Which of 11 crystals of space group P-3m1 that contain nitrogen has an elastic constant C12 of 210.44 GPa, within 7.00 GPa? Candidates are calculated one after another with MACE-MPA-0 in MACE 0.3.16.

The table below lists the mean nearest-neighbour distance of every candidate, as obtained in earlier calculations.

| candidate | mean nearest-neighbour distance (Å) |
|---|---|
| TiTaN2 | 2.177 |
| ZrCrN2 | 2.173 |
| Sc5InN6 | 2.262 |
| TaW2MoN4 | 2.188 |
| HfW2CN2 | 2.188 |
| VCrMo2N4 | 2.100 |
| TiMo3N4 | 2.161 |
| Zr3C2N | 2.324 |
| Sc5AlN6 | 2.214 |
| LaSc2N3 | 2.354 |
| Sc5GaN6 | 2.222 |

For crystals of space group P-3m1 that contain nitrogen, earlier calculations indicate that the elastic constant C12 is mostly lower where the mean nearest-neighbour distance is larger. Candidates are selected with this in mind.

1. Sc5AlN6 is calculated first, giving 112.53 GPa.
2. Too low. A smaller mean nearest-neighbour distance is chosen next, that of TiMo3N4 (2.161 Å), which yields 270.28 GPa.
3. The linear estimate based on the last two results is a mean nearest-neighbour distance of 2.181 Å. TiTaN2, with 2.177 Å, is the closest candidate left, and 203.56 GPa is obtained.

This crystal is therefore the one that was sought, and the search ends.